### Target mean nearest-neighbour distance of La2H2C (I-4m2): search over pressure

For La2H2C (I-4m2), the pressure is to be found at which the mean nearest-neighbour distance equals 2.343 Å to within 0.007 Å. The question is answered by calculations with PBEsol, using SIESTA. No settings other than 0, 2, 4, 6 and 8 GPa were considered in the calculations.

The value obtained in the first run, at 0 GPa, is 2.386 Å. The next run used 4 GPa, which gave 2.312 Å. This setting was chosen on the side indicated by physics, since pressure usually brings the atoms closer together and the preceding value was too high. A straight line through the last two runs reaches the target at about 2.3 GPa. The nearest available setting is 2 GPa, which gives 2.345 Å. This value lies within the tolerance, so the search was concluded after three runs.